To find which of 11 point defects in crystals that contain tungsten has a substitution energy of 6.9 eV, within 0.1 eV, we run MACE-MPA-0 calculations in MACE on one candidate at a time. From earlier calculations we already know the change in volume per atom for each candidate:

```
candidate  crystal structure                      defect  change in volume (%)
WSiC2                   P3m1   N-doped, cell of 36 atoms                 -1.24
W2MoSi6                 C222   V-doped, cell of 36 atoms                 -0.47
W2MoN3                 P-6m2   S-doped, cell of 24 atoms                  3.38
ZrWC2                   R-3m  Hf-doped, cell of 28 atoms                 -0.31
WMo2                  I4/mmm  Nb-doped, cell of 27 atoms                  0.56
WSi2                  I4/mmm  Pb-doped, cell of 48 atoms                  1.82
WSiGe                   Cmcm  Sn-doped, cell of 36 atoms                  1.76
W3Si5Ge                 Imm2  As-doped, cell of 27 atoms                  0.86
ZrWN2                  P-6m2  Ta-doped, cell of 32 atoms                 -1.07
TiAl6W                P4/mmm  Mo-doped, cell of 32 atoms                  0.26
HfW2             cubic Laves  Mo-doped, cell of 24 atoms                 -0.21
```

Earlier results show a rule for point defects in crystals that contain tungsten: if the change in volume per atom is larger, the substitution energy is mostly higher too. The choice follows this rule.

The calculation for V-doped W2MoSi6, the first candidate, gives -0.2 eV. Too low. We pick a crystal with a larger change in volume per atom, Pb-doped WSi2 (1.82 %), and get 6.9 eV. So this is the crystal we wanted, found after two runs.